## Finding a match for a given volume per atom in crystals that contain lanthanum

This memo tracks a search over 11 crystals that contain lanthanum. Target volume per atom: 24.5 Å³, within 0.6 Å³. Runs use PBEsol in VASP, one crystal at a time.

Known mean atomic mass for all candidates:

| candidate | structure | mean atomic mass (u) |
|---|---|---|
| Li6LaSc | R-3m | 28.19 |
| LaScHf2O7 | C2/c | 59.35 |
| La11In9Ni4 | Cmmm | 116.51 |
| La2CoO4 | Cmce | 57.25 |
| LiLaTiNbO6 | F-43m | 38.26 |
| La2PN | P4/nmm | 80.70 |
| SrLaCuBO5 | P4bm | 42.32 |
| KLaHfBiO6 | F-43m | 66.15 |
| La2Ta2O9 | C2/m | 60.29 |
| CaLa3As3S | P-6m2 | 89.20 |
| La2ScFeO6 | P4/mmm | 47.46 |

The choice follows a trend seen in earlier results. For crystals that contain lanthanum, those with a higher mean atomic mass mostly have a larger volume per atom. Run 1 is La2Ta2O9. The volume per atom comes out at 14.7 Å³. The result is below target. We move to a higher mean atomic mass and pick CaLa3As3S (89.20 u). Result: 32.3 Å³. The last two results, on a straight line, point to a mean atomic mass of about 76.39 u. La2PN (80.70 u) is nearest and gives 23.3 Å³. Summary after three runs: the wanted crystal should have a mean atomic mass from 80.70 u to 89.20 u. This estimate comes from the results and the search rule. No remaining candidate fits the interval. The best result was 23.3 Å³, for La2PN.